The question is which of 10 crystals of two elements reaches a minimum direct gap of 2.42 eV, with a tolerance of 0.08 eV. HSE06 calculations in VASP test one candidate at a time. Before these calculations, all structures had been relaxed with r2SCAN+rVV10. Already available for each candidate is its mean atomic mass, as follows.

| candidate | structure | mean atomic mass (u) |
|---|---|---|
| MoS3 | Pnma | 48.0 |
| MoTe2 | P6_3mc | 117.0 |
| SnS | Cmcm | 75.4 |
| GeO | P4/nmm | 44.3 |
| SiC | P6_3/mmc | 20.0 |
| CS2 | Pa-3 | 25.4 |
| InF | rock salt | 66.9 |
| PbO | P4/nmm | 111.6 |
| GeS | P3m1 | 52.3 |
| PbSe | P4/nmm | 143.1 |

The choice rests on earlier results for crystals of two elements, in which a higher mean atomic mass mostly comes with a smaller minimum direct gap.

The search starts with SnS, which gives 1.15 eV. Too low, so the search moves to a lower mean atomic mass. CS2, at 25.4 u, gives 4.18 eV. The last two results, joined by a straight line, suggest a mean atomic mass of about 54.4 u. Among the remaining crystals, GeS at 52.3 u is closest. It gives 2.46 eV. This crystal meets the target within the tolerance, which ends the search.